The aim is to find which of 13 crystals that contain nitrogen has a minimum direct gap of 2.08 eV, within 0.09 eV. The minimum direct gap is calculated for one candidate at a time with LDA in SIESTA. All structures had previously been relaxed with r2SCAN.

For each candidate, the mean atomic mass is available in advance:

```
candidate   structure  mean atomic mass (u)
Y2GaIn3N6          Cm                    56
SrCa3Zn2N4       Amm2                    39
ScAlGa2N4          Pm                    33
AlBN2            P3m1                    16
Zr3N4           I-43d                    47
Al3In2N5         Immm                    38
AlGa2BN4           Pm                    29
Al2Ga3N5          R3m                    33
Hf3Ge3N8          P-6                    62
ScAl2In3N6         C2                    44
YIn2N3           C2/c                    60
Ta3N5            Cmcm                    77
Al3In2BN6          Cm                    34
```

The candidates are crystals that contain nitrogen. For such crystals that contain nitrogen, earlier results link a higher mean atomic mass with a smaller minimum direct gap in most cases. The choice relies on this link.

The first calculation, for Hf3Ge3N8, yields a minimum direct gap of 1.51 eV. The value falls short of the target, so the search moves to a lower mean atomic mass. Y2GaIn3N6, at 56 u, gives 1.18 eV. For Y2GaIn3N6, the result departs from the rule of thumb and moves away from the target. Factors besides mean atomic mass play a role here. The search proceeds. To bring the value up, ScAl2In3N6 is calculated next, with a lower mean atomic mass of 44 u. It yields 2.04 eV. The result matches the target of 2.08 eV within the tolerance, so this crystal is the one sought.